Screening crystals that contain rhenium for a given formation energy

Among 11 crystals that contain rhenium, one with a formation energy of -0.50 eV/atom, within 0.06 eV/atom, is sought. Candidates are calculated one at a time with PBEsol in VASP 6.6.1.

Earlier calculations give the mean nearest-neighbour distance of each candidate, as listed below.

```
candidate           mean nearest-neighbour distance (Å)
GaRe3 (I4/mmm)                                   2.6717
ReSnTe2S2 (Imm2)                                 2.5194
Sr2VReO6 (Fm-3m)                                 2.0877
Mn2ReSi (Heusler)                                2.4697
Y2GaRe4GeC2 (Amm2)                               2.2121
GaCo2Re (Heusler)                                2.5140
Na2ReCl6 (Fm-3m)                                 2.5726
AuReO4 (I4_1/a)                                  1.8663
LaRe3Si2 (P6/mmm)                                2.6408
CsGaRe2O6 (P4/mmm)                               1.9891
ReW3 (P4/mmm)                                    2.7171
```

Among crystals that contain rhenium, a larger mean nearest-neighbour distance mostly goes with a higher formation energy, according to earlier results. The choice of candidate follows this.

The first calculation, for Mn2ReSi, gives -0.23 eV/atom. Too high, so the search moves to a smaller mean nearest-neighbour distance. Y2GaRe4GeC2, at 2.2121 Å, gives -0.28 eV/atom. The result is too high. Next is Sr2VReO6, whose mean nearest-neighbour distance is smaller at 2.0877 Å, and it gives -2.53 eV/atom. No untried candidate has a mean nearest-neighbour distance between 2.0877 Å and 2.2121 Å, which is where the results so far and the search rule put the wanted crystal. The search therefore stops. Its closest result was -0.28 eV/atom, for Y2GaRe4GeC2.